The target is a density of 8.856 g/cm³ for ZrSnPb2O6 (P4/mmm), with a tolerance of 0.040 g/cm³. We vary the pressure and compute each setting with PET-OMAD-S in UPET. The setup permits runs at 0, 4, 8 and 16 GPa. No intermediate or further settings enter the calculation.

The first run, at 0 GPa, gives 8.635 g/cm³. The current value is too low. Since pressure raises the density, the search moves to 8 GPa, which gives 9.034 g/cm³.

A straight line through the last two runs reaches the target at about 4.4 GPa. The nearest available setting is 4 GPa, and it gives 8.841 g/cm³. The result meets the target of 8.856 g/cm³ within the tolerance, so the search stops here.